# Exercise: finding a wanted minimum direct gap among crystals of space group P3m1 that contain selenium

Exercise: search 8 crystals of space group P3m1 that contain selenium for a minimum direct gap of 0.93 eV. The tolerance is 0.03 eV. We calculate one candidate at a time with r2SCAN+D4 in the unnamed plane-wave code. Before starting, we collect the volume per atom of each candidate. These results come from earlier calculations and appear in the table below.

| candidate | volume per atom (Å³) |
|---|---|
| Al4Se3S | 24.30 |
| Ga3InTeSe3 | 27.34 |
| Ga4TeSe2S | 25.30 |
| Ga4Se3S | 23.85 |
| MgCd5Te4Se2 | 32.41 |
| GaInSeS | 25.52 |
| Al4Te2SeS | 27.41 |
| In4Se3S | 29.01 |

Earlier results give us a guide for crystals of space group P3m1 that contain selenium. In them, the volume per atom and the minimum direct gap mostly move in opposite directions. So a larger volume per atom points to a smaller minimum direct gap. The first candidate is Al4Te2SeS. Its minimum direct gap comes out as 1.75 eV. The last result lies above the target. We pick In4Se3S, since its volume per atom of 29.01 Å³ is larger. Its result is 0.92 eV. The result agrees with the target 0.93 eV within the tolerance. The search ends with this crystal after two runs.